**Screening crystals that contain silicon for a target band gap**

This section searches 8 crystals that contain silicon for a band gap of 1.0 eV, with a tolerance of 0.1 eV. The band gap is calculated for each candidate in turn, with PBEsol+D3(BJ) in PySCF 2.15.1. The geometries come from an earlier relaxation with PBEsol. For each candidate, the mean atomic mass is already known:

| candidate | structure | mean atomic mass (u) |
|---|---|---|
| Si3SnC4 | P3m1 | 31 |
| SiC | P6_3mc | 20 |
| SiC | zinc blende | 20 |
| ZnSiO3 | R32 | 28 |
| Si3GeC4 | P3m1 | 26 |
| SiGeO4 | P2_1 | 27 |
| Si3PbC4 | P3m1 | 42 |
| SiO2 | P4_32_12 | 20 |

Among crystals that contain silicon, a higher mean atomic mass has mostly gone with a smaller band gap in earlier results, and the search uses this as a guide.

1. The search starts with SiC (P6_3mc), whose band gap comes out as 2.3 eV.
2. Too high, so Si3GeC4 is tried next, with a higher mean atomic mass of 26 u. Its result is 1.8 eV.
3. That is too high, so a crystal with a higher mean atomic mass comes next: ZnSiO3, whose mean atomic mass is 28 u. It gives 3.1 eV.
4. The result for ZnSiO3 does not follow the rule of thumb and lies further from the target. Other factors besides the mean atomic mass play a part, and the search goes on. Since the value is too high, the search turns to a higher mean atomic mass, choosing Si3SnC4 (31 u). It gives 1.0 eV.

That matches the target of 1.0 eV, and the search stops with this crystal.